The task is to find, among 8 films with (010) faces that contain phosphorus, a crystal with a surface energy of 1.29 J/m², give or take 0.02 J/m². We compute the candidates one by one with PET-OMAD-S+D3(BJ) in UPET 0.3.1.

Here is the mean nearest-neighbour distance of each candidate, taken from earlier calculations.

| candidate | crystal structure | film | mean nearest-neighbour distance (Å) |
|---|---|---|---|
| In3SbAsP(010) | Imm2 | 8.9 Å | 2.600 |
| Al4SbAsP2(010) | Cm | 4.1 Å | 2.359 |
| Al2InP3(010) | Imm2 | 5.9 Å | 2.363 |
| Ga2In3AsP4(010) | Imm2 | 8.1 Å | 2.427 |
| GaIn2AsP2(010) | Imm2 | 8.2 Å | 2.456 |
| Al3SbAsP(010) | Cm | 6.1 Å | 2.406 |
| Al3In2As4P(010) | Imm2 | 8.2 Å | 2.451 |
| Al5InP6(010) | Cm | 17.6 Å | 2.349 |

Among films with (010) faces that contain phosphorus, mean nearest-neighbour distance and surface energy mostly move in opposite directions: a larger mean nearest-neighbour distance tends to mean a lower surface energy. This guides our choice.

We calculate Al3SbAsP(010) first and get 1.04 J/m². That falls short. A smaller mean nearest-neighbour distance should help, so we take Al5InP6(010) with 2.349 Å. It yields 1.29 J/m². This crystal is the one we were looking for.